We search 9 crystals that contain magnesium for one with a Young's modulus of 195.5 GPa, within 2.0 GPa, and calculate the Young's modulus with SG4 in VASP for one candidate at a time.

The candidates and their mean nearest-neighbour distances, known from earlier calculations, appear in the table.

```json
[
  {"candidate": "MgAlGaO4", "structure": "Imma", "mean nearest-neighbour distance (Å)": 1.9391},
  {"candidate": "Mg2Al3GaO8", "structure": "R-3m", "mean nearest-neighbour distance (Å)": 1.9315},
  {"candidate": "Ca2MgO3", "structure": "P-3m1", "mean nearest-neighbour distance (Å)": 2.2801},
  {"candidate": "MgAl2O4", "structure": "spinel", "mean nearest-neighbour distance (Å)": 1.9240},
  {"candidate": "MgGeN2", "structure": "I-42d", "mean nearest-neighbour distance (Å)": 1.9210},
  {"candidate": "Mg2C", "structure": "antifluorite", "mean nearest-neighbour distance (Å)": 2.3462},
  {"candidate": "MgGa2O4", "structure": "spinel", "mean nearest-neighbour distance (Å)": 1.9788},
  {"candidate": "MgBe7C4", "structure": "P-43m", "mean nearest-neighbour distance (Å)": 1.9103},
  {"candidate": "Mg2AlGa3O8", "structure": "R-3m", "mean nearest-neighbour distance (Å)": 1.9517}
]
```

Earlier results for crystals that contain magnesium show that those with a larger mean nearest-neighbour distance mostly have a lower Young's modulus, and this guides the choice. First we calculate Mg2AlGa3O8 and obtain 213.2 GPa. Too high. We therefore turn to MgGa2O4, whose mean nearest-neighbour distance is larger at 1.9788 Å, and obtain 202.0 GPa. The result is too high, so we move to a crystal with a larger mean nearest-neighbour distance: Ca2MgO3, with 2.2801 Å. It gives 196.8 GPa. This crystal is the one the search looks for, so it ends here.